Finding the biaxial strain in the (001) plane that gives Ta2Nb3C2N3 (Amm2) a wanted mean nearest-neighbour distance

For Ta2Nb3C2N3 (Amm2), we search for the biaxial strain in the (001) plane that yields a mean nearest-neighbour distance of 2.220 Å, allowing a deviation of 0.001 Å. Each trial is a calculation with LDA in SIESTA 5.4.2. A run is possible at each of -1, 0, +1 and +2 %, and these are the only settings we can use.

At 0 %, the initial run gives a value of 2.208 Å. The result up to this point is too low. It is known that stretching a crystal usually moves its atoms apart, so the setting has to be shifted accordingly, and with +1 % the calculation gives 2.216 Å. That step was in the right direction but too small, and a run further along at +2 % yields 2.223 Å. In the end, no setting qualifies. The target of 2.220 Å falls between the results for the adjacent settings +1 % and +2 %, and both lie outside the tolerance. The closest result belongs to +2 %, namely 2.223 Å, and linear interpolation between the two indicates that the target would be met at about +1.6 %.